### Matching a desired surface energy within a set of films that contain gallium

The question here is which of 17 films that contain gallium has a surface energy of 1.402 J/m², within 0.050 J/m². The surface energy is calculated with MACE-MPA-0+D3(BJ) in MACE, one candidate at a time. The following table gives the mean nearest-neighbour distance of the candidates, as found in earlier calculations.

| candidate | crystal structure | film | mean nearest-neighbour distance (Å) |
|---|---|---|---|
| Na2LiGaAs2(110) | Cmce | 4.6 Å | 2.64 |
| Ga2O3(100) | C2/m | 11.9 Å | 1.88 |
| Al2Ga2SiO8(001) | C2/m | 7.5 Å | 1.80 |
| Li3AlGa2O6(010) | C2/m | 4.3 Å | 1.90 |
| GaBP2(11-20) | R3m | 5.2 Å | 2.02 |
| Al2GaAs2P(010) | Imm2 | 12.0 Å | 2.38 |
| GaInTeS(100) | Pmn2_1 | 8.2 Å | 2.62 |
| InGaZnO4(11-20) | R3m | 5.0 Å | 1.95 |
| GaIn4As5(11-20) | R3m | 4.2 Å | 2.56 |
| GaInO3(0001) | R-3 | 4.7 Å | 2.00 |
| Sr2TaGaO6(100) | I4/m | 11.1 Å | 2.04 |
| ScAlGaN3(11-20) | P3m1 | 4.8 Å | 1.89 |
| GaInSb2(11-20) | R3m | 6.7 Å | 2.69 |
| Al2GaIn2As5(010) | Cm | 4.1 Å | 2.47 |
| Al2Ga3Sb5(100) | I-4m2 | 6.6 Å | 2.63 |
| GaInP2(100) | Pmn2_1 | 4.0 Å | 2.35 |
| Al2Ga2InSb5(11-20) | R3m | 6.7 Å | 2.65 |

In earlier results for films that contain gallium, the mean nearest-neighbour distance and the surface energy mostly move in opposite directions, those with a larger mean nearest-neighbour distance having a lower surface energy. We follow this trend in choosing. The first candidate is Al2Ga2SiO8(001), and its surface energy comes out as 1.581 J/m². Being above the target, this points to a larger mean nearest-neighbour distance, so we try ScAlGaN3(11-20) at 1.89 Å. It yields 1.893 J/m². The result for ScAlGaN3(11-20) moved away from the target, against the rule of thumb, so the mean nearest-neighbour distance is evidently not all that matters. Being above the target, this points to a larger mean nearest-neighbour distance, so we try GaInP2(100) at 2.35 Å. It yields 0.718 J/m². A linear estimate from the last two results suggests a mean nearest-neighbour distance near 2.08 Å. The closest remaining candidate is Sr2TaGaO6(100), at 2.04 Å, which yields 1.445 J/m². The result agrees with 1.402 J/m² within the tolerance, so this is the crystal that was sought.